**Target density of states near the Fermi level of LaFe3Si2 (P6/mmm): scan in biaxial strain in the (0001) plane**

For LaFe3Si2 (P6/mmm), the biaxial strain in the (0001) plane is varied until the density of states near the Fermi level is within 0.01 states/eV per atom of 0.69 states/eV per atom. All runs use rSCAN in VASP 6.6.1. No runs are provided outside the set -2.4, -1.2, 0, +1.2 and +2.4 %.

The first run, at 0 %, gives 0.65 states/eV per atom. Below target, direction unknown. Next run at -1.2 %: 0.61 states/eV per atom. Fitting a straight line to the last two results puts the target near +1.2 %. The run at +1.2 %, the closest available setting, gives 0.69 states/eV per atom. That lies within the tolerance, so no further runs are made.

For reference, the complete list of runs follows, ordered by time of execution.

```
strain (%)  DOS within 0.4 eV of the Fermi level (states/eV per atom)
0                                                                0.65
-1.2                                                             0.61
1.2                                                              0.69
```